# Finding the biaxial strain in the (010) plane that gives Al5InAs4P2 (Pmm2) a chosen strain normal to the plane

Using PBEsol in GPAW, we vary the biaxial strain in the (010) plane for Al5InAs4P2 (Pmm2) until its strain normal to the plane comes to -0.61 %, within 0.20 %. Keep in mind that runs can be done only at -2.4, -1.2, +1.2 and +2.4 %.

Our first run is at +2.4 %. It yields -1.43 %. The current result is too low. We know that a crystal that is stretched in a plane usually gets thinner across it, so we move to +1.2 %, and the value there is -0.75 %. That is close enough to the target of -0.61 %, and the search stops.